**Finding the biaxial strain in the (010) plane that brings GaInN2 (Cm) to a chosen minimum direct gap**

This search asks which biaxial strain in the (010) plane gives GaInN2 (Cm) a minimum direct gap of 0.92 eV, to within 0.02 eV. Each step is an SCAN calculation in VASP 6.6.1. We take the structures as relaxed with PBEsol and do not relax them again. Only the settings -1.2, 0, +1.2 and +2.4 % are available for calculation.

A first calculation at 0 % yields 0.77 eV. That is too low, and one run does not show which way to go, so we try −1.2 %. It gives 0.91 eV. This one is within the tolerance, and the search finishes.